# Search for a target maximum zone-centre phonon frequency without LO shift among crystals of space group I-4m2

The aim was to find which of 12 crystals of space group I-4m2 has a maximum zone-centre phonon frequency without LO shift of 663.86 cm⁻¹, within 20.00 cm⁻¹. Candidates were calculated one after another using r2SCAN in the unnamed code. The following table reports, for each candidate, the bulk modulus obtained in earlier calculations.

| candidate | bulk modulus (GPa) |
|---|---|
| HfPtRuSi2 | 213.75 |
| Si4SnC5 | 206.23 |
| Y2ScInN4 | 178.72 |
| InCuAg2 | 102.19 |
| Li2ScInO4 | 113.92 |
| ZrPtRuSi2 | 206.72 |
| HfTaNb2C4 | 302.26 |
| TiPtRuSi2 | 199.02 |
| AlCu2Pt | 183.49 |
| ZrHfO4 | 190.66 |
| AlCuAu2 | 154.04 |
| CuAg2Sn | 96.11 |

Earlier results for crystals of space group I-4m2 show that those with a higher bulk modulus mostly have a higher maximum zone-centre phonon frequency without LO shift. This trend guides the choice of candidates.

For the first candidate, Li2ScInO4, the maximum zone-centre phonon frequency without LO shift came out as 589.48 cm⁻¹. With the result below the target, we turned to AlCuAu2, whose bulk modulus of 154.04 GPa is higher. It yielded 219.04 cm⁻¹. The result for AlCuAu2 moved away from the target, against the rule of thumb. So the bulk modulus is not all that counts. To raise the result, the next candidate needed a higher bulk modulus. HfTaNb2C4, with 302.26 GPa, gave 649.92 cm⁻¹. It is therefore the crystal that was looked for. The search required three runs.